The biaxial strain in the (001) plane is sought at which Pb5Te2Se3 (C2/m) has a strain normal to the plane of 0.4 % within 0.1 %. Each run is a PET-MAD-S 1.6 calculation in UPET. Settings other than -1, -0.5, +0.5 and +1 % are not available.

First run: -1 %, with 0.9 %.
So far the value is too high, and a crystal that is stretched in a plane usually gets thinner across it. This points to -0.5 %, which gives 0.4 %.
This meets the target within the tolerance, and no further runs are needed.